**Finding the share of Al replaced by La that gives AlCuO2 (R-3m) a chosen lattice parameter a**

Here we search for the share of Al replaced by La that gives AlCuO2 (R-3m) a lattice parameter a of 3.031 Å, to within 0.060 Å. The calculations are done with r2SCAN, using VASP 6.6.1. To answer this, we work with a short list of settings: 0, 33.3, 66.7 and 100 %. No other settings can be used for the runs.

The search starts at 0 %, where the result is 2.843 Å. With 66.7 %, the next run gives 3.503 Å. We chose this setting because the first run, made at one end of the range, gave a value that was too low, which leaves only the settings on one side. A linear estimate from the last two runs puts the target at about 19 %. The nearest setting we can use is 33.3 %, which gives 3.137 Å. The search stops here with no match. A straight line between the results for 0 % and 33.3 % reaches 3.031 Å at about 21 %, but those two neighbouring settings are the nearest we can use, and neither result is within the tolerance. The closer one is 33.3 %, at 3.137 Å.